NaLiNb2O6 (R3): the shear strain between [0001] and [1-100] that gives a minimum direct gap of 3.171 eV within 0.006 eV is sought. Each run uses PBE in Quantum ESPRESSO 7.5. The available settings are 0, +0.75, +1.5 and +2.25 %, and no others can be run.

The starting run, at 0 %, yields 3.288 eV. Run one sat at the edge of the available settings and came out too high. With one side left to search, +1.5 % is next. Result: 3.208 eV. A straight line through the last two runs reaches the target near +2.19 %. Nearest available setting +2.25 % gives 3.171 eV. Close enough to the target of 3.171 eV. Search finished.